## Tuning the maximum zone-centre phonon frequency without LO shift of AlAs (zinc blende) by pressure

At what pressure is the maximum zone-centre phonon frequency without LO shift of AlAs (zinc blende) equal to 368.83 cm⁻¹, within 0.80 cm⁻¹? We answer with PBEsol runs in VASP. We may compute the crystal at 0, 1, 2 and 3 GPa and at no other setting.

Run 1, at 2 GPa, gives 364.22 cm⁻¹.

Too low. A single run does not tell the direction, so we try 1 GPa as well and get 358.94 cm⁻¹.

A linear estimate gives about 2.9 GPa. The nearest setting that can be run is 3 GPa. It gives 369.31 cm⁻¹.

The result meets the target 368.83 cm⁻¹ within the tolerance, so no further run is needed.

All runs described above appear in the table below, in the sequence in which they were carried out.

| pressure (GPa) | max. phonon at Γ, no LO shift (cm⁻¹) |
|---|---|
| 2 | 364.22 |
| 1 | 358.94 |
| 3 | 369.31 |